Screening crystals that contain silicon for a target band gap

The aim is to identify, among 16 crystals that contain silicon, a crystal whose band gap is 2.667 eV within 0.200 eV. Candidates are calculated sequentially with PBE0, using VASP 6.6.1. The calculations used structures previously relaxed with PBEsol. For each candidate, the mean atomic mass is known in advance. The values are as follows.

| candidate | structure | mean atomic mass (u) |
|---|---|---|
| LiSi2N3 | Cmc2_1 | 17.5 |
| SiGeO4 | C222_1 | 27.5 |
| SiO2 | fluorite | 20.0 |
| TiSiC2 | P3m1 | 25.0 |
| HfSiSn2O8 | Cmm2 | 47.7 |
| Si2GeO6 | C2 | 25.0 |
| Mg4SiSnO8 | F-43m | 26.6 |
| ZrSi3O8 | C2/m | 25.3 |
| SiO2 | Fddd | 20.0 |
| Si2Ge | I4_1/amd | 42.9 |
| Si3GeO8 | C2/m | 23.7 |
| SiSn | Imm2 | 73.4 |
| Mg3ZnSi4As8 | P1 | 53.1 |
| SnSiO4 | F-43m | 35.1 |
| Li2MnSiO4 | I-42m | 20.1 |
| TiSiN2O | Cm | 24.0 |

The selection relies on a trend seen in earlier results for crystals that contain silicon: a higher mean atomic mass mostly accompanies a smaller band gap. For the first candidate, HfSiSn2O8, the band gap comes out as 4.554 eV. This is above the target, so a crystal with a higher mean atomic mass is taken next: Mg3ZnSi4As8, with a mean atomic mass of 53.1 u. It gives 2.581 eV. The result agrees with the target of 2.667 eV within the tolerance, and this crystal is therefore the one that was sought.